# Pressure as a control on the change in volume per atom of TaNb3VN5 (R3m)

Using PET-MAD-S 1.6 in UPET 0.3.1, the pressure is varied until the change in volume per atom of TaNb3VN5 (R3m) lies within 0.100 % of -2.200 %. Only the settings 2, 4, 6 and 8 GPa were available for the runs.

A first run is made at 2 GPa and gives -0.789 %.

A value above the target came from the very first run, which used an extreme setting. Only the settings on the opposite side are left, and 4 GPa is tried next, giving -1.537 %.

Linear estimation from the last two runs gives about 5.8 GPa. At 6 GPa, the closest setting available, the result is -2.247 %.

With this value inside the tolerance, the search stops after three runs.